This section describes a search for the pressure at which the calculated elastic constant C11 of BAs (zinc blende) equals 293.5 GPa within 3.0 GPa. All runs used PBEsol as implemented in Quantum ESPRESSO. Runs are available at 0, 3, 6, 9 and 12 GPa and at no other settings.

A calculation at 0 GPa gives a value of 277.0 GPa. An undershoot at the very first run, which used the outermost setting, leaves a single direction open. Moving one step in that direction, to 3 GPa, gives 291.6 GPa. With the target of 293.5 GPa now matched within the tolerance, the search ends after two runs.